The question was at which biaxial strain in the (100) plane the volume per atom of LuScSi2O7 (C2) reached 12.25 Å³, within 0.02 Å³. We answered it with PBEsol calculations in the unnamed plane-wave code. We could run the calculations at 0, +1.2, +2.4 and +3.6 % and at no other settings.

A first run at 0 % came out at 11.93 Å³.

The current value was too low. The next step followed from the fact that stretching a crystal usually gives it more volume. We chose +2.4 %. It gave 12.25 Å³. That fell within the tolerance. No further run was needed.